A target band gap among crystals of space group I-4m2

The question is which of 16 crystals of space group I-4m2 has a band gap of 2.27 eV, within 0.20 eV. The band gap is calculated one candidate at a time with PBE0 in VASP 6.6.1. The crystal structures were relaxed beforehand with PBEsol.

Each candidate's mean atomic mass is already known. The table below shows these values.

```
candidate,mean atomic mass (u)
LuTaO4,69.99
ScTaO4,48.32
MgHg4Te5,146.47
MgHg4S5,98.70
Zn5Te3Se2,86.76
Si9Ge,32.54
HfSi2SnO8,40.11
Si4GeSn,50.61
Y2VAsO8,35.97
Cd3Se2S,87.87
ZrHfSi2O8,37.82
HfTi2GeO8,39.57
Ga5SbAs2P2,68.22
GaIn2As3,87.35
MgHg4Se5,122.15
Zn3Se2S,64.36
```

Earlier results for crystals of space group I-4m2 show that those with a higher mean atomic mass mostly have a smaller band gap. This trend guides the choice of candidates.

The first candidate is MgHg4Te5. Its band gap comes out as 0.78 eV.

The value is below the target. The next candidate needs a lower mean atomic mass. MgHg4Se5 has 122.15 u and gives 0.85 eV.

Too low, so we move to a lower mean atomic mass. The candidate is MgHg4S5, at 98.70 u. The calculation yields 1.58 eV.

The target is estimated at a mean atomic mass of about 76.53 u by a straight line through the last two points, and LuTaO4, with 69.99 u, is the closest remaining choice. It gives 4.81 eV.

A straight line through the last two results puts the target at a mean atomic mass of about 92.57 u. Of the crystals left, Cd3Se2S comes nearest with 87.87 u, and it gives 2.34 eV.

The tolerance is met by this crystal. The search took five runs in total.